Among 15 crystals of three elements, we look for one with a formation energy of −1.3592 eV/atom within 0.0600 eV/atom. PBEsol calculations in GPAW handle one candidate after the other. Earlier calculations supply these values of the mean nearest-neighbour distance for the candidates:

```
candidate  structure  mean nearest-neighbour distance (Å)
Al2CoRu       I4/mmm                               2.5178
CoP2O6      P4_2/mnm                               1.7546
Si12Ge3C       I-4m2                               2.2365
NiPt3Si4          Pm                               2.3747
NaZn4Bi2        R-3m                               2.7676
ScAlAs2        P-4m2                               2.5139
Zn3Ga2Hg3       Amm2                               2.7404
K2PtBr4       P4/mmm                               2.7060
TiSiGe          Fdd2                               2.5719
Si2SeS3           C2                               2.1696
ZrHfS4          Cmmm                               2.5027
Pt3Se4S2        C2/m                               2.4476
Hf5GeN8         R-3m                               2.0829
In3BiO6           R3                               2.1574
SnSiO4           I-4                               1.6920
```

This trend holds for crystals of three elements in earlier results: as the mean nearest-neighbour distance gets larger, the formation energy mostly gets higher. It guides which candidate comes next.

We start with Si2SeS3, whose formation energy comes out as −0.5920 eV/atom. The result exceeds the target. We pick CoP2O6, with a smaller mean nearest-neighbour distance of 1.7546 Å, and obtain −1.4990 eV/atom. Since the value is too low, we move to a larger mean nearest-neighbour distance and calculate Hf5GeN8 (2.0829 Å), which yields −1.3221 eV/atom. This is the crystal the search looks for, so the search stops.